### Screening crystals of space group Pmm2 for a set density of states near the Fermi level

The task is to find, among 14 crystals of space group Pmm2, a crystal with a density of states near the Fermi level of 0.49 states/eV per atom give or take 0.01 states/eV per atom. We work through the candidates one by one, using PBE+D3(BJ) in GPAW.

Here are the values of mean nearest-neighbour distance for the candidates, known from earlier calculations.

```
candidate   mean nearest-neighbour distance (Å)
ZrMoPBr                                   2.568
Al4As2PN                                  2.127
ScB3N4                                    1.498
ZrMoPI                                    2.641
SiGeSb2Cl2                                2.464
SnC3                                      1.589
SiGeP2Cl2                                 2.275
ZrMoPCl                                   2.521
Hf2As2IBr                                 2.705
GaBiAsP                                   2.516
GaInAsN                                   2.197
ZrTiP2Cl2                                 2.497
InB3N4                                    1.493
GaSbAsN                                   2.232
```

For crystals of space group Pmm2, earlier results point to a simple trend: the mean nearest-neighbour distance and the density of states near the Fermi level tend to rise together, so a larger mean nearest-neighbour distance mostly means a higher density of states near the Fermi level. That trend guides our choice.

1. First up is ScB3N4. Its density of states near the Fermi level is 0.14 states/eV per atom.
2. We are too low, which points to a crystal with a larger mean nearest-neighbour distance. With 2.464 Å, SiGeSb2Cl2 fits, and it gives 0.43 states/eV per atom.
3. A linear estimate from the last two results suggests a mean nearest-neighbour distance of roughly 2.664 Å. ZrMoPI, with 2.641 Å, is the nearest candidate left, and its result is 0.54 states/eV per atom.
4. Joining the last two results with a straight line points to a mean nearest-neighbour distance of about 2.561 Å. Among the remaining crystals, ZrMoPBr is closest with 2.568 Å. It yields 0.49 states/eV per atom.

This is the crystal we were looking for.